For MgTi2O5 (Cmcm), we look for the pressure that brings the volume per atom to 11.119 Å³, within 0.030 Å³. The runs are done with PBEsol in VASP. Runs can only be done at 0, 3, 6 and 9 GPa. Nothing in between is available.

The first run, at 0 GPa, gives 11.309 Å³. The value so far is too high. Since pressure lowers the volume per atom, the next run moves to 6 GPa, which gives 10.942 Å³. A straight line through the two latest runs crosses the target at about 3.1 GPa. The run at 3 GPa, nearest to this, gives 11.118 Å³. The target of 11.119 Å³ is met within the tolerance, and the search finishes after three runs.